Here we search 12 crystals of space group P-3m1 for a maximum zone-centre phonon frequency without LO shift of 482.69 cm⁻¹, allowing 30.00 cm⁻¹. The calculations use PBEsol in the unnamed plane-wave code and treat one candidate at a time.

Earlier calculations provide the bulk modulus of every candidate, which we collect here.

```
candidate   bulk modulus (GPa)
LaYAl2O6                 168.1
Zr2BC                    199.7
Zn2SnS3                   82.3
Ba3Ti2SnO9               170.1
LaSi2Ge2                  75.3
BaCa2F6                   74.1
Al3Co2                   150.0
AuRhSn2                  122.8
Cu3AuSn4                  92.3
Nb4Si2CN                 222.7
Hf2CN4                   177.1
HfNb2CN2                 297.9
```

Earlier results for crystals of space group P-3m1 show that those with a higher bulk modulus mostly have a higher maximum zone-centre phonon frequency without LO shift. We use this to guide the choice of candidates.

1. The calculation for AuRhSn2 comes first and gives 210.54 cm⁻¹.
2. We are below the target, and a crystal with a higher bulk modulus comes next: Al3Co2, at 150.0 GPa. Its result is 391.85 cm⁻¹.
3. From a linear estimate based on the last two runs, the target should lie at a bulk modulus near 163.6 GPa. The closest candidate left is LaYAl2O6, with 168.1 GPa. Its result is 874.08 cm⁻¹.

At this point the search has found no crystal that fits. The wanted bulk modulus should lie between 150.0 GPa and 168.1 GPa, as the results and the guiding rule indicate, and no candidate left to try lies in that range. Across three runs, the closest value was 391.85 cm⁻¹, for Al3Co2.